## Which of the crystals that contain zirconium has the wanted maximum instantaneous d-shell moment

Goal: among 11 crystals that contain zirconium, one with a maximum instantaneous d-shell moment of 1.11 μB, within 0.03 μB. The maximum instantaneous d-shell moment is calculated per candidate with PBEsol+DMFT in w2dynamics 1.1.5 on the bands of Quantum ESPRESSO 7.5. Before the calculations, each structure was relaxed using r2SCAN. The DMFT results are for the paramagnetic state at 600 K. The following table gives the maximum lasting d-shell moment of the candidates, taken from earlier calculations.

```
candidate,max. lasting moment of a d shell (μB)
Zr3VN4 (Pm-3m),2.51
ZrVO4 (Pc),0.98
ZrTiGe (I4/mmm),0.18
Zr2V2SeS7 (Cm),0.97
LiZrAlPd (F-43m),0.01
ZrV3N4 (Pm-3m),0.92
ZrNb3N4 (I4/mmm),0.12
ZrTiN2 (P-6m2),0.06
ZrTiSi (P-62m),0.13
ZrHf2TiN2 (Amm2),0.08
ZrNb2CN2 (Imm2),0.08
```

Within crystals that contain zirconium, earlier results show that the maximum instantaneous d-shell moment is mostly larger when the maximum lasting d-shell moment is larger. Candidates are chosen with this in mind. First we calculate ZrNb3N4: the maximum instantaneous d-shell moment is 1.60 μB. This is too high, so the next candidate has a smaller maximum lasting d-shell moment: LiZrAlPd, with 0.01 μB. It gives 0.83 μB. The value is too low. ZrHf2TiN2, with a larger maximum lasting d-shell moment of 0.08 μB, comes next and gives 1.49 μB. We need a lower value and therefore a smaller maximum lasting d-shell moment. The next candidate, ZrTiN2 (0.06 μB), yields 1.39 μB. The earlier results narrow the wanted maximum lasting d-shell moment to the range from 0.01 μB to 0.06 μB. None of the candidates not yet computed lies inside it, so the search stops here. The result closest to 1.11 μB was that of ZrTiN2, 1.39 μB.